### A search of films that contain carbon for a prescribed ionisation energy

The target is an ionisation energy of 4.18 eV, with a tolerance of 0.10 eV, and the candidates are 9 films that contain carbon. Their ionisation energy is calculated individually with PBEsol in GPAW.

For each candidate, the table below gives the mean nearest-neighbour distance obtained in previous calculations.

```
candidate      crystal structure                    film  mean nearest-neighbour distance (Å)
KC(100)                     Immm                   9.3 Å                               2.0898
Sc2CS(11-20)                P3m1                   5.6 Å                               2.1473
Al2CS(11-20)                 R3m                   6.8 Å                               1.9461
CO2(0001)                 P3_121                   6.1 Å                               1.3164
Se2C5O8(0001)                  –  8 Å, Se at the surface                               1.4289
ZrHfC2(10-10)               R-3m                   3.8 Å                               2.1639
LiC(010)                    Immm                  12.1 Å                               1.7215
SiPbC2(11-20)               P3m1                   5.1 Å                               1.9099
VAlC2(11-20)                 R3m                   6.5 Å                               1.8616
```

Within films that contain carbon, those with a larger mean nearest-neighbour distance have in earlier results mostly shown a lower ionisation energy. The next candidate is chosen with this in mind. The search begins with ZrHfC2(10-10). Its ionisation energy is 3.63 eV. The value lies below the target. Choosing a smaller mean nearest-neighbour distance, the next candidate is KC(100) at 2.0898 Å, giving 3.79 eV. Joining the two most recent results by a straight line indicates a mean nearest-neighbour distance of about 1.9092 Å. Among those left, SiPbC2(11-20) (1.9099 Å) lies nearest and gives 4.53 eV. A linear estimate from the last two results puts the target near a mean nearest-neighbour distance of 1.9950 Å. The closest remaining candidate is Al2CS(11-20), with 1.9461 Å, which yields 4.23 eV. This crystal is therefore the one sought, and the search ends.